This page tracks a search: what thickness of a film with (110) faces brings the density of states near the Fermi level of Ti2ZnSn (Pmmm) to 1.289 states/eV per atom, to within 0.010 states/eV per atom? The calculations use PBE in SIESTA 5.4.2. We can run the calculations only at 4.7, 7.1, 9.5 and 11.8 Å.

Starting at 4.7 Å, we obtain 1.339 states/eV per atom.

We begin at the edge of the range and get a value that is too high. This leaves one direction open, so we continue with 7.1 Å and obtain 1.286 states/eV per atom.

This lies within the tolerance, so the search stops here after two runs.